Selection of crystals of space group I-4m2 by Young's modulus

This memo describes a search among 8 crystals of space group I-4m2 for one with a Young's modulus of 93 GPa, within 4 GPa. Candidates are calculated one by one with MACE-MPA-0 in MACE 0.3.16. For each candidate, the volume per atom is already known from previous calculations and is listed below.

```json
[
  {"candidate": "Si4Pb", "volume per atom (Å³)": 24.039},
  {"candidate": "HfCoNiSi2", "volume per atom (Å³)": 13.560},
  {"candidate": "AlIn2P3", "volume per atom (Å³)": 24.494},
  {"candidate": "AlIn2N3", "volume per atom (Å³)": 13.955},
  {"candidate": "AlIn2As3", "volume per atom (Å³)": 27.395},
  {"candidate": "GaTlAsP", "volume per atom (Å³)": 25.653},
  {"candidate": "Mg6ZnS7", "volume per atom (Å³)": 22.771},
  {"candidate": "GdV2BiO8", "volume per atom (Å³)": 14.599}
]
```

Previous results for crystals of space group I-4m2 suggest that a larger volume per atom is mostly accompanied by a lower Young's modulus. The next candidate is chosen on this basis.

The initial candidate is GaTlAsP, which gives 53 GPa.

To raise the result, the next crystal has a smaller volume per atom: Mg6ZnS7, at 22.771 Å³. Its calculation gives 56 GPa.

The result lies below the target, so GdV2BiO8 is taken next because of its smaller volume per atom of 14.599 Å³. It gives 95 GPa.

The search is therefore complete, with this crystal as the result after three runs.